# Finding a target Young's modulus among crystals with the cubic perovskite structure

Using MACE with MACE-MPA-0, candidates from 11 crystals with the cubic perovskite structure are calculated one by one until one has a Young's modulus of 232.5 GPa within 9.0 GPa. Earlier calculations give the volume per atom of each candidate:

| candidate | volume per atom (Å³) |
|---|---|
| SrHfSe3 | 28.040 |
| GeSiO3 | 9.522 |
| BaNbO3 | 14.304 |
| ScAlO3 | 9.586 |
| PbTiO3 | 12.562 |
| CsNbO3 | 14.602 |
| ScAgO3 | 12.861 |
| NaMnF3 | 14.928 |
| MnTlF3 | 16.182 |
| CaSnO3 | 13.460 |
| SrTaO3 | 13.397 |

The choice is guided by earlier results for crystals with the cubic perovskite structure: where the volume per atom is larger, the Young's modulus is mostly lower.

With GeSiO3 as the starting point, the result is 297.6 GPa.

With the value too high, ScAgO3 is tried next for its larger volume per atom of 12.861 Å³. Result: 81.5 GPa.

From the last two results, a straight line points to a volume per atom near 10.528 Å³. Running ScAlO3, at 9.586 Å³, gives 314.0 GPa.

Linear estimate: a volume per atom near 10.734 Å³. The closest remaining candidate is PbTiO3 at 12.562 Å³, which yields 228.8 GPa.

Target reached: PbTiO3 gives 228.8 GPa, close enough to 232.5 GPa, after four runs in all.